Tuning the band gap of LaLuO3 (P2_1/m) through the biaxial strain in the (100) plane

I wanted to find the biaxial strain in the (100) plane at which LaLuO3 (P2_1/m) has a band gap of 3.860 eV (tolerance 0.010 eV), so I ran SIESTA 5.4.2 with PBE+D3 at several settings. I should mention that the geometries were relaxed beforehand with PBEsol. Any run I do has to be at one of -1.2, 0, +1.2 and +2.4 %, as no other settings are possible.

Starting at 0 %, I got a value of 3.944 eV.
Since the value was too high and one run says nothing about the direction, I checked −1.2 % too and found 4.021 eV.
A straight line through the last two runs reaches the target at about +1.3 %. The nearest setting I could use was +1.2 %, and it gave 3.865 eV.
This is close enough to 3.860 eV, and the search ended with that run.